CaCuP (P6_3/mmc): setting the uniaxial stress by strain along [0001] under uniaxial stress

Calculations with PET-OMAD-S, run in UPET 0.3.1, are used to find the strain along [0001] under uniaxial stress at which CaCuP (P6_3/mmc) has a uniaxial stress of -1.4 GPa to within 0.2 GPa. No settings other than -3, -1.5, +1.5 and +3 % are available for calculation.

At +3 %, the first result is 2.3 GPa.

So far the value is too high. It is known that more stretching needs more tensile stress. Accordingly, +1.5 % is tried next and gives 1.2 GPa.

Drawing a straight line through the last two results gives about -2.0 %, so the next run is at -1.5 %, the nearest setting. It gives -1.3 GPa.

That meets the target of -1.4 GPa within the tolerance, and the search stops after three runs.

For reference, the runs are tabulated here in the sequence in which they were made.

```
strain (%)  uniaxial stress (GPa)
3                             2.3
1.5                           1.2
-1.5                         -1.3
```